**Share of As replaced by P as a handle on the volume per atom of ZnAlAsS (R3m)**

I looked for the share of As replaced by P that brings the volume per atom of ZnAlAsS (R3m) to 20.54 Å³, within 0.07 Å³, using PET-OMat-S in UPET. For reference, the setup only allows runs at 0, 33.3, 66.7 and 100 %.

At 66.7 %, the first calculation comes out at 20.98 Å³. Too high. With only one point it isn't clear which way to move, so I tried 33.3 % next and got 21.45 Å³. The linear estimate from the last two runs is about 98 %. I used the nearest available setting, 100 %, and got 20.53 Å³. This one is inside the tolerance, which ends the search.